# Finding the biaxial strain in the (0001) plane at which K6ZnSe4 (P6_3mc) reaches a target density

Goal: find the biaxial strain in the (0001) plane that gives K6ZnSe4 (P6_3mc) a density of 2.835 g/cm³, to within 0.005 g/cm³. Method: PBE in VASP. The available settings are -1.5, -0.75, 0, +0.75 and +1.5 %. No other values can be run.

We start at 0 %. The result is 2.786 g/cm³.

The current result is too low. We know that stretching a crystal usually lowers its density. So we move to -1.5 %. The result there is 2.833 g/cm³.

This is within the tolerance. The search ends after two runs.